Question: at which thickness of a film with (0001) faces does the work function of TaSi2 (P6_422) reach 4.20 eV, within 0.01 eV? Calculations with PBE in VASP answer it. The calculations can be done at 4.4, 6.6, 8.8 and 11 Å and at no other setting.

A first calculation at 6.6 Å yields 4.24 eV.

The result exceeds the target. To find the direction, a second run is made at 4.4 Å. Result: 4.35 eV.

The last change made things worse. Going the other way, the run at 8.8 Å gives 4.23 eV.

Go further in the same direction. At 11 Å, the result is 4.20 eV.

That meets the tolerance, and the search stops after four runs.

The table lists all runs described above, in the order they were made.

| thickness (Å) | work function (eV) |
|---|---|
| 6.6 | 4.24 |
| 4.4 | 4.35 |
| 8.8 | 4.23 |
| 11 | 4.20 |